The search asks which of 10 crystals of space group P4/mmm has a volume per atom of 14.57 Å³, within 0.10 Å³. The volume per atom is calculated with CHGNet 0.3.0 in the chgnet package, one candidate at a time. For every candidate, the mean atomic mass is known in advance and is listed in the following table.

| candidate | mean atomic mass (u) |
|---|---|
| Ba2BiSbO6 | 70.14 |
| SrFeO2 | 43.87 |
| La2AlBiO6 | 60.98 |
| Ca2TiSnO6 | 34.27 |
| Sr2TiMnO6 | 37.40 |
| Fe2NiRu | 67.86 |
| PdPt | 150.75 |
| SrTi2PbO6 | 48.65 |
| SrCaSn2O6 | 46.11 |
| LaTi2CuO6 | 39.42 |

The choice of candidates followed a trend seen in earlier results for crystals of space group P4/mmm, where a higher mean atomic mass mostly comes with a larger volume per atom.

The search begins with LaTi2CuO6, and the calculation gives 11.86 Å³. The result is too low. A crystal with a higher mean atomic mass is chosen next, namely Ba2BiSbO6, with 70.14 u, and the calculation gives 16.65 Å³. A straight line through the last two results puts the target at a mean atomic mass of about 56.80 u. Of the candidates left, La2AlBiO6 comes closest, with 60.98 u, and gives 14.54 Å³. With this the search ended, since this crystal meets the target of 14.57 Å³, after three runs in total.